This section searches for the pressure at which MgSnO2 (P4mm) has a minimum direct gap of 1.770 eV, within 0.030 eV. The runs use PBE+D3(BJ) in ABINIT 10.8.3. Results are available for 0, 2, 4, 6 and 8 GPa, and nowhere in between.

First, at 0 GPa: 1.947 eV. Starting from an end of the range produced a value that was too high, so all remaining candidates lie on one side. Next in line is 4 GPa, with a result of 1.649 eV. The last two runs, joined by a straight line, point to about 2.4 GPa. The nearest setting available is 2 GPa, and it gives 1.774 eV. That result is close enough to 1.770 eV, and the search stops after three runs.